# Search among crystals that contain aluminium for a target band gap

The band gap is calculated with G0W0@LDA in ABINIT 10.8.3 for one candidate at a time, until one of 8 crystals that contain aluminium gives 4.38 eV within 0.08 eV. All structures had been relaxed with r2SCAN before the values were calculated.

The candidates are listed with their known mean atomic mass.

```
candidate          mean atomic mass (u)
Al3InN4 (P3m1)                    31.47
LiAlS2 (P6_3/mmc)                 24.51
GaAlN2 (P3m1)                     31.18
ScAl3N4 (P3m1)                    22.74
AlP (zinc blende)                 28.98
AlAuS2 (P6_3/mmc)                 72.02
AlBN2 (P3m1)                      16.45
AlP (wurtzite)                    28.98
```

The choice is guided by a trend seen in earlier results for crystals that contain aluminium: as the mean atomic mass rises, the band gap mostly falls. The first candidate is Al3InN4, with a band gap of 2.63 eV. The result is too low. AlBN2, whose mean atomic mass is lower at 16.45 u, follows and gives 5.81 eV. A linear estimate from the last two results places the target near a mean atomic mass of 23.20 u. The closest remaining candidate, ScAl3N4 at 22.74 u, yields 4.42 eV. The crystal sought is thus identified after three runs.